To identify which of 17 crystals that contain tellurium has a shear modulus of 20.03 GPa, within 0.60 GPa, candidates are calculated singly with Stillinger-Weber in LAMMPS.

The volume per atom of each candidate is known from earlier calculations and is listed below.

```
candidate	volume per atom (Å³)
Zn3HgTeS3 (Cm)	23.08
HgCdTe2 (Cm)	33.84
Zn5Te4Se (R3m)	27.19
Hg4TeSe2S (P3m1)	28.58
Zn3HgTe3S (P3m1)	27.10
ZnCdTe2 (Pmc2_1)	31.06
Cd3HgTe2Se2 (Pmm2)	30.76
Zn2Hg2TeSe2S (P3m1)	25.79
Cd4Te3Se (P-4m2)	32.34
Cd3Hg3Te2SeS3 (P31m)	28.15
Zn2TeSe (P-4m2)	25.64
Hg4TeSeS2 (P-4m2)	27.79
Zn4Cd2TeSe2S3 (Cm)	23.77
Zn10TeSe3S6 (P1)	21.74
Cd6TeSe3S2 (P2)	26.62
Zn3CdTe3Se (R3m)	28.22
Zn8TeSe7 (R3m)	23.59
```

The choice of candidates follows a trend seen in earlier results for crystals that contain tellurium, where a larger volume per atom mostly goes with a lower shear modulus.

The first candidate is Zn2Hg2TeSe2S, with a calculated shear modulus of 24.30 GPa. With the result too high, the search turns to a larger volume per atom. Zn3CdTe3Se, with 28.22 Å³, gives 25.20 GPa. The result for Zn3CdTe3Se moved away from the target, contrary to the working rule, so the volume per atom does not determine the outcome alone. The search continues. Since the value exceeds the target, a crystal with a larger volume per atom is chosen next. This is ZnCdTe2, at 31.06 Å³, which gives 20.04 GPa. This crystal therefore meets the criterion, and the search stops after three runs.